# Searching crystals of space group C222 for a chosen formation energy

Among 12 crystals of space group C222, we look for a formation energy of −2.8086 eV/atom, within 0.1000 eV/atom. Calculations with r2SCAN in VASP 6.6.1 handle one candidate at a time. The mean nearest-neighbour distance of every candidate is known from previous calculations. Here they are.

| candidate | mean nearest-neighbour distance (Å) |
|---|---|
| ZrHfGe2O8 | 1.9247 |
| Hf2NbMoO8 | 2.0129 |
| MgZnCd3Te4Se | 2.6992 |
| Zr3TaSi8 | 2.6086 |
| ZrTi2TaSi8 | 2.5622 |
| Ti2GeO6 | 1.7781 |
| ZrHfSi2O8 | 1.8263 |
| In8AgAu | 2.8619 |
| ZrGe2O6 | 1.7723 |
| Ti2NbMoO8 | 1.9678 |
| NiCuSn8 | 2.7159 |
| Zr3HfS8 | 2.5301 |

Among crystals of space group C222, a larger mean nearest-neighbour distance usually goes with a higher formation energy. The search uses this as a guide.

First up is ZrHfSi2O8, with a result of −3.1666 eV/atom.

The result is too low. The next pick is ZrHfGe2O8, with a larger mean nearest-neighbour distance of 1.9247 Å. It returns −2.7285 eV/atom.

This crystal matches −2.8086 eV/atom closely enough. The search is over.